Choice of biaxial strain in the (0001) plane for a target density in LiAsO3 (R-3)

The biaxial strain in the (0001) plane at which the density of LiAsO3 (R-3) equals 4.350 g/cm³, to within 0.010 g/cm³, is found by calculations in UPET with PET-OMAD-S. Admissible settings: -1.6, -0.8, 0, +0.8 and +1.6 %. No intermediate values can be computed.

A first calculation at 0 % returns 4.410 g/cm³. The last result is too high, and stretching a crystal usually lowers its density. Accordingly, +0.8 % is tried next. It yields 4.348 g/cm³. The result lies within the tolerance, and the search stops here, after two runs.